Target: a mean nearest-neighbour distance of 2.47 Å, within 0.01 Å. Candidates: 12 crystals that contain platinum. Method: MACE-MPA-0 in MACE, one candidate per run. For all candidates the mean atomic mass is available in advance:

| candidate | structure | mean atomic mass (u) |
|---|---|---|
| MnFePdPt | P4mm | 103 |
| Fe3Pt | Cu3Au type | 91 |
| Al6Ni2PtRh2Ir | I4mm | 73 |
| MnFeCoPt | P4mm | 91 |
| Fe3PdPt | P4mm | 94 |
| AlPt2O4 | spinel | 69 |
| ZrPtGe2 | P4/nmm | 108 |
| CoPt | WC type | 127 |
| InPtSn | Pmmn | 143 |
| NiPtSi | P-62m | 94 |
| AlAgPtRu2 | I4mm | 106 |
| PtRu | R-3m | 148 |

For crystals that contain platinum, earlier results indicate that a higher mean atomic mass mostly goes with a larger mean nearest-neighbour distance. The next candidate is chosen on this basis.

Starting with Fe3Pt, the result is 2.65 Å.

Above target. Next is Al6Ni2PtRh2Ir, with a lower mean atomic mass (73 u). Result: 2.55 Å.

Too high. Moving to a lower mean atomic mass, the next run is AlPt2O4 (mean atomic mass 69 u), with a result of 1.95 Å.

The three runs completed do not yield the wanted crystal. Taken together with the search rule, they bound its mean atomic mass between 69 u and 73 u. None of the candidates not yet computed has a mean atomic mass in that interval, so the search stops here. The closest result was Al6Ni2PtRh2Ir's, at 2.55 Å.